Task: find the biaxial strain in the (11-20) plane at which InAs (wurtzite) has a density of 5.34 g/cm³, give or take 0.01 g/cm³. Each run uses PET-OMat-S in UPET. Calculations can be run at -1, -0.5, 0, +0.5 and +1 %, and at no other setting.

Run one, at 0 %, returns 5.31 g/cm³.

The result so far is too low. Physics gives a guide here: stretching a crystal usually lowers its density. Following it, we choose -1 % and obtain 5.37 g/cm³.

From the last two runs, a linear estimate gives roughly -0.50 %. The closest setting we can use is -0.5 %. There the value is 5.34 g/cm³.

That is close enough to 5.34 g/cm³. The search stops after three runs.